Using LDA in CP2K 2026.2, we look for the pressure at which Bi2AsSeCl (I-4m2) has a density of 7.85 g/cm³, give or take 0.01 g/cm³. The settings we can compute are limited to 0, 0.5, 1 and 2 GPa.

To begin with, we calculate at 0.5 GPa and get 7.65 g/cm³. The value so far is too low. Since pressure raises the density, the next setting to try is 2 GPa, which gave 7.84 g/cm³. That is within the tolerance, so the search stops here.